The question is which of 11 crystals that contain hafnium has a minimum direct gap of 3.8 eV within 0.1 eV. To answer it, we calculate the minimum direct gap with vdW-DF-C09 in SIESTA, taking the candidates one by one.

Before starting, we list the formation energy of each candidate, which is known from earlier calculations.

```
candidate          structure  formation energy (eV/atom)
HfO2                  P2_1/c                       -3.83
ZrHfPb2O6               P4mm                       -2.78
Hf2Al2O7                C2/m                       -3.24
HfO2                fluorite                       -3.78
HfTiPb2O6              Fm-3m                       -2.69
CaHfSnPbO6             F-43m                       -2.52
SrHf2SnO6             P4/mmm                       -3.21
ZrHf2Se5S               P3m1                       -1.47
Sr2HfTiO6              Fm-3m                       -3.61
SrHfO3      cubic perovskite                       -3.67
ZrHf2Se6                C2/m                       -1.41
```

Since earlier results for crystals that contain hafnium mostly pair a higher formation energy with a smaller minimum direct gap, we can use the formation energy to steer the search among these candidates. Beginning with HfO2 (P2_1/c), we find a minimum direct gap of 4.1 eV. As the last result is too high, we pick Sr2HfTiO6, whose formation energy of -3.61 eV/atom is higher, and find 2.5 eV. The straight line through the two most recent results reaches the target at a formation energy of about -3.79 eV/atom. Choosing the nearest remaining crystal, HfO2 (fluorite) with -3.78 eV/atom, we find 3.7 eV. Since this is within the tolerance of the target, this crystal is the one we were looking for.